At which biaxial strain in the (001) plane does the mean nearest-neighbour distance of Al4As3P (Amm2) come to 2.416 Å, within 0.001 Å? This question is addressed by PBE calculations performed with VASP. Runs are available exclusively at -2.4, -1.6, -0.8 and 0 %, and no intermediate settings were examined.

A first run is performed at 0 % and gives 2.436 Å. The present value is too high. Because stretching a crystal usually moves its atoms apart, the appropriate next setting is -0.8 %, and this yields 2.429 Å. A linear estimate from the two latest runs gives approximately -2.29 %. Running at the nearest available setting, -2.4 %, yields 2.416 Å. The result agrees with 2.416 Å to within the tolerance, so the search ends here, after three runs in total.